Adjusting biaxial strain in the (001) plane to reach a set density for TiTaAl4Co6 (Pmm2)

Task: find the biaxial strain in the (001) plane at which the density of TiTaAl4Co6 (Pmm2) reaches 7.73 g/cm³, within 0.01 g/cm³. Calculations use PBE in the unnamed plane-wave code. The available settings are limited to -1.5, -1, -0.5 and 0 %, and no runs are possible in between.

The first run, at 0 %, gives 7.64 g/cm³. Status: the value is too low. It is known that stretching a crystal usually lowers its density. Setting -0.5 % lies on the side this indicates, and its result is 7.69 g/cm³. A straight line through the last two runs reaches the target at about -0.90 %. The nearest available setting, -1 %, gives 7.73 g/cm³. This is within tolerance of the target, and the search ends.

All runs from this section are given below in order of execution.

```json
[
  {"strain (%)": 0, "density (g/cm³)": 7.64},
  {"strain (%)": -0.5, "density (g/cm³)": 7.69},
  {"strain (%)": -1, "density (g/cm³)": 7.73}
]
```